Among 10 crystals of space group R-3m, a crystal is sought whose elastic constant C11 equals 215 GPa, within 7 GPa. Each candidate is calculated in turn with PBEsol in VASP 6.6.1.

Each candidate's volume per atom, from earlier calculations, appears in the table below.

```
candidate   volume per atom (Å³)
Li3In2                      18.4
LiCu3O2                     12.4
K4CdBi2                     45.7
Sn2SeS                      24.9
AgHF2                       13.8
Al3GaH12                    11.6
LuTeF                       22.6
GaAlSb2                     23.2
Mg2Ga3InO8                  11.0
MgGeO2                      11.2
```

Earlier results for crystals of space group R-3m show that those with a larger volume per atom mostly have a lower elastic constant C11, and this guides the choice.

As a starting point, Li3In2 is calculated, giving an elastic constant C11 of 84 GPa.

The value is below the target. Moving to a smaller volume per atom, the search turns to MgGeO2 (11.2 Å³), which gives 215 GPa.

Since its value falls within the tolerance, this crystal is the one sought.